Goal: among 12 crystals of space group Pnnm, one with a density of 6.115 g/cm³, within 0.300 g/cm³. Candidates run one by one with PET-OMAD-S in UPET. Known mean atomic mass of the candidates:

```
candidate,mean atomic mass (u)
SiC,20.0
FeP2,39.3
FeB4,19.8
RuB4,28.9
CdCl2,61.1
WSb2,142.5
FeSe2,71.3
OsAs2,113.4
HfMoN2,75.6
FeSb2,99.8
CuSe2,73.8
FeAs2,68.6
```

Earlier results for crystals of space group Pnnm show that those with a higher mean atomic mass mostly have a higher density. This guides the choice.

Run 1 is WSb2, with density at 10.476 g/cm³. This is too high, so a crystal with a lower mean atomic mass is taken next: HfMoN2, whose mean atomic mass is 75.6 u. It gives 11.670 g/cm³. HfMoN2 moved away from the target, against the rule of thumb, so mean atomic mass is not all that counts. The search continues. To bring the result down, FeB4 was tried, having a lower mean atomic mass of 19.8 u. It gives 4.677 g/cm³. By a straight line through the last two points, the target lies near 31.3 u in mean atomic mass. RuB4 (28.9 u) is nearest and gives 5.919 g/cm³. This crystal lies within tolerance of the target, and the search is complete.